The question is which pressure brings the lattice parameter c of YTaO4 (P-4m2) to 5.342 Å, within 0.007 Å. Each run uses revTPSS in VASP 6.6.1. Only the settings 0, 3, 6 and 12 GPa are available for runs.

The first run, at 6 GPa, gives 5.303 Å. Because pressure usually shortens the lattice parameters, a value that is too low points to 3 GPa. That setting gives 5.340 Å. That meets the target of 5.342 Å within tolerance. The search stops here, after two runs.